Determination of the biaxial strain in the (010) plane yielding a specified density for Zr2TiNiSi4 (Pm)

The question is at which biaxial strain in the (010) plane the density of Zr2TiNiSi4 (Pm) comes to 5.411 g/cm³, within 0.009 g/cm³. It was answered by calculations with PBEsol using VASP 6.6.1. No settings other than -3, -2, -1 and 0 % can be used in the calculations.

A first run was made at 0 % and gave 5.344 g/cm³. The result up to this point was too low. This, together with the fact that stretching a crystal usually lowers its density, led to -2 % being calculated next, and 5.466 g/cm³ was obtained. A linear estimate from the last two runs places the target near -1.1 %. The run was made at -1 %, the closest setting available, and gave 5.405 g/cm³. As this falls within the tolerance, no further settings were examined.

The calculations described above are collected in the table that follows, in the order in which they were made.

| strain (%) | density (g/cm³) |
|---|---|
| 0 | 5.344 |
| -2 | 5.466 |
| -1 | 5.405 |